The task was to determine the strain along [11-20] under uniaxial stress that brings the minimum direct gap of Ca3P2 (P-3m1) to 3.241 eV within 0.030 eV. I used GLLB-SC in GPAW for this. The structures were not relaxed in these calculations but had been relaxed with PBEsol before. Only the settings -2, -1, 0, +1 and +2 % can be run, and no values in between.

The starting point was −2 %, where the result was 3.404 eV. With the extreme setting of the first run giving too high a result, every remaining candidate lay on a single side of it. Of these, −1 % was tried next, and the calculation returned 3.251 eV. With this result the target is met within the tolerance, after two runs.